**A wanted shear modulus among crystals that contain silicon: search notes**

Among 9 crystals that contain silicon, I want the one whose shear modulus comes to 197.1 GPa within 6.0 GPa. The shear modulus is calculated with RPBE in SIESTA 5.4.2, candidate by candidate. The volume per atom of every candidate is known from earlier calculations. I list them here.

```
candidate	volume per atom (Å³)
SiGe2Sn (P-4m2)	26.98
SiC (zinc blende)	10.71
NiSi2 (fluorite)	13.80
SiGe (zinc blende)	22.85
SiO2 (rutile)	8.19
Ti2SiGe (C2/m)	15.96
SiO2 (P4_12_12)	14.18
SiO2 (P3_221)	13.12
SiO2 (P3_121)	13.12
```

Among crystals that contain silicon, a larger volume per atom has mostly gone with a lower shear modulus in earlier results, so I let the volume per atom guide my choice.

Run 1 is SiGe, giving 57.4 GPa. That is below the target. I move to a smaller volume per atom and take SiC (10.71 Å³), which gives 190.1 GPa. A straight line through the last two results puts the target at a volume per atom of about 10.07 Å³. Of the candidates left, SiO2 (rutile) is nearest (8.19 Å³), and it gives 196.8 GPa. That is the one. I stop here.